This section describes a search among 12 crystals with the zinc-blende structure for a band gap of 1.008 eV, allowing 0.080 eV. Candidates are calculated one at a time with r2SCAN in VASP 6.6.1. The geometries entering these calculations come from an earlier relaxation with PBE.

For every candidate we already know the mean atomic mass, as given in the following table.

| candidate | mean atomic mass (u) |
|---|---|
| InSb | 118.29 |
| AlN | 20.49 |
| TlAs | 139.65 |
| SiSn | 73.40 |
| NbN | 53.46 |
| AlP | 28.98 |
| AlSb | 74.37 |
| FeN | 34.93 |
| CdSb | 117.09 |
| GaN | 41.87 |
| AlAs | 50.95 |
| CdTe | 120.00 |

To guide the choice, we rely on earlier results for crystals with the zinc-blende structure: in these, a higher mean atomic mass is mostly found together with a smaller band gap.

1. Our first calculation is for AlP, and the result is 1.961 eV.
2. To bring the value down, the next candidate is NbN, with a higher mean atomic mass, namely 53.46 u. Its result is 0.000 eV.
3. From a straight line through the two latest results, the target should be near a mean atomic mass of 40.88 u. The nearest candidate left is GaN, at 41.87 u, with a result of 1.936 eV.
4. A straight line through the last two results puts the target at a mean atomic mass of about 47.43 u. Of the candidates left, AlAs comes nearest, at 50.95 u, and it gives 1.851 eV.

Here the search stops with no hit. The rule behind the search, applied to the results gathered so far, calls for a mean atomic mass between 50.95 u and 53.46 u. No candidate left untried lies between these bounds. The best result obtained is still that of AlAs, which gave 1.851 eV.